**Matching a prescribed Debye temperature within a set of crystals that contain silicon**

We seek, among 11 crystals that contain silicon, a crystal whose Debye temperature equals 480.93 K to within 10.00 K. Each candidate is computed in turn with PET-MAD-S 1.6 in UPET.

From earlier calculations, the volume per atom of every candidate is already known and is given in the following table.

| candidate | structure | volume per atom (Å³) |
|---|---|---|
| Mg8SiGe3 | Pm-3m | 21.395 |
| SiGe | wurtzite | 21.406 |
| ZrTi3Si4 | Cc | 15.588 |
| Ti2SiGe | C2/m | 15.219 |
| ZrSiSe | P4/nmm | 18.770 |
| TiSi2Ge3N8 | Pm | 11.895 |
| ZrHfTi2Si2Ge2 | Pm | 16.673 |
| LaSiGe | I-4m2 | 22.438 |
| Si4SnC5 | P3m1 | 11.475 |
| NbVSiGe | Pmmm | 15.136 |
| NbW2SiGe5 | Cm | 15.141 |

Among crystals that contain silicon, a larger volume per atom has mostly gone with a lower Debye temperature in earlier results. The choice of candidates follows this trend.

The calculation for Si4SnC5 comes first and returns 866.39 K.

A larger volume per atom is needed, and Mg8SiGe3 (21.395 Å³) is calculated next, returning 478.56 K.

This crystal is the one sought, and the search ends after two runs.